Calculations with PBE in GPAW 26.7.0 serve to find the biaxial strain in the (0001) plane that brings the density of CdS (wurtzite) to 4.671 g/cm³, to within 0.006 g/cm³. Calculations are available only at -0.8, 0, +0.8 and +1.6 %, so the answer must be chosen from these settings.

A first calculation at 0 % yields 4.632 g/cm³. The value so far is too low. Since stretching a crystal usually lowers its density, the next run uses -0.8 %, which gives 4.675 g/cm³. This meets the target of 4.671 g/cm³ within the tolerance, and no further runs are needed.